Finding the biaxial strain in the (001) plane that gives HfWSi2O8 (Imm2) a target density

The task is to find the biaxial strain in the (001) plane at which the density of HfWSi2O8 (Imm2) reaches 7.645 g/cm³, within 0.020 g/cm³. Each run is a PBEsol calculation in VASP. The set of permitted settings is limited to -1, 0, +1 and +2 %.

The first run, at 0 %, gives 7.747 g/cm³. +1 % is chosen next because the value is too high and stretching a crystal usually lowers its density. The calculation returns 7.634 g/cm³.

At +1 % the value is 7.634 g/cm³, which meets the target. The search ends after two runs. An interpolation between the runs puts the exact target of 7.645 g/cm³ near +0.90 %.